We now use the unnamed code and PBE to find out at what share of In replaced by Y the density of Ga3InN4 (Pm) comes to 5.95 g/cm³, allowing a tolerance of 0.03 g/cm³. You cannot pick any setting you like, though. A run can be carried out at 0, 33.3, 66.7 and 100 % only.

The first run, at 0 %, gives 6.18 g/cm³. Our first run sat at one end of the range of settings, and the value it gave was too high. The only way forward is towards the other end, so we try 66.7 % next and obtain 5.74 g/cm³. The last two runs define a straight line, which crosses the target near 35 %. The closest setting on offer is 33.3 %. It gives 5.96 g/cm³. This lies within the tolerance, so the search is finished after three runs.